Which of 12 crystals that contain phosphorus comes to a density of 4.18 g/cm³, within 0.30 g/cm³, was determined through successive MACE-MPA-0 calculations in MACE 0.3.16, one candidate per run. The mean atomic mass of each candidate is already known and is listed in the following table.

| candidate | structure | mean atomic mass (u) |
|---|---|---|
| Al3In2As3P2 | Imm2 | 59.73 |
| Ga2InAsP2 | Imm2 | 65.19 |
| Ir2P | antifluorite | 138.47 |
| Ru2AsP | Pmc2_1 | 77.01 |
| Al4GaSb2AsP2 | C2 | 55.80 |
| TaW2MoP4 | P-6m2 | 96.06 |
| AlInSbP | R3m | 73.63 |
| AlGa3InAs4P | Cm | 68.16 |
| Zn2SiGeP4 | Pc | 44.42 |
| TaP4 | C2/c | 60.97 |
| Ca3BiPO7 | I4mm | 39.35 |
| BaMg2P2 | I4/mmm | 49.58 |

In earlier results for crystals that contain phosphorus, the mean atomic mass and the density mostly rise together, and this relation guided which candidate came next. The initial candidate, Ir2P, has a calculated density of 16.14 g/cm³. The result lies above the target, and the search moves to a lower mean atomic mass. For Al4GaSb2AsP2 (55.80 u) the calculation yields 3.78 g/cm³. A linear estimate from the two latest results places the target near a mean atomic mass of 58.48 u. The nearest remaining crystal is Al3In2As3P2 (59.73 u), which yields 4.08 g/cm³. Its result meets the target of 4.18 g/cm³ within the tolerance, which identifies it as the crystal sought.